# SnPbSeS (Amm2): setting the minimum direct gap by strain along [100] under uniaxial stress

At which strain along [100] under uniaxial stress does the minimum direct gap of SnPbSeS (Amm2) reach 1.34 eV, within 0.01 eV? We answer this with GLLB-SC calculations in GPAW. Structure relaxation was done earlier, with r2SCAN+rVV10. Runs are only possible at the settings -3, -2, -1 and 0 %.

Starting at 0 %, the result is 1.41 eV.

−1 % is tried next and gives 1.37 eV. It was the only direction left, because the first run used an extreme setting and its value was too high.

A straight line through the two latest runs hits the target near −1.8 %, so the next run is at −2 %. It gives 1.34 eV.

This meets the target of 1.34 eV within tolerance, and the search ends after three runs in total.